Target lattice parameter a of Co2Sn3Pb (Fmm2) and the pressure that yields it

This section determines the pressure that gives Co2Sn3Pb (Fmm2) a lattice parameter a of 5.4560 Å, within 0.0060 Å, from r2SCAN calculations in the unnamed code. The available settings are limited to 0, 2, 4, 6 and 8 GPa.

Our starting point is 0 GPa, with a result of 5.4953 Å.

We know that pressure usually shortens the lattice parameters. As the present value is too high, the search continues with 2 GPa and obtains 5.4591 Å. This satisfies the tolerance, and the search concludes.